We sought, among 13 crystals of three elements, one with a formation energy of -0.41 eV/atom, within 0.10 eV/atom. The formation energy was calculated for one candidate at a time, using r2SCAN in VASP.

For each candidate, the table below lists the mean nearest-neighbour distance from earlier calculations.

```
candidate                  mean nearest-neighbour distance (Å)
GaIn2As3 (P3m1)                                         2.5469
Y2CdSe4 (spinel)                                        2.7264
Zr3Ge3N8 (P-6)                                          1.9107
Hf2N2O (P-3m1)                                          2.1513
InCuAu2 (Pmmm)                                          2.8488
Zn3BN3 (P4/mmm)                                         1.7412
Ta2W4Mo (R-3m)                                          2.7337
NaBiF4 (R-3m)                                           2.3383
TaW2Mo (C2/c)                                           2.7618
SiPbO3 (cubic perovskite)                               2.0015
InIrBi (half-Heusler)                                   2.8255
MgZn4S5 (I-4)                                           2.3454
Sr2VO4 (I4/mmm)                                         2.0997
```

For crystals of three elements, earlier results indicate that the formation energy is mostly higher where the mean nearest-neighbour distance is larger. This served as a guide in the search. With SiPbO3 as the first candidate, the formation energy is -2.00 eV/atom. Being too low, the value calls for a larger mean nearest-neighbour distance. For GaIn2As3, with 2.5469 Å, the result is -0.39 eV/atom. No other candidates were needed, because this crystal meets the target of -0.41 eV/atom within the tolerance.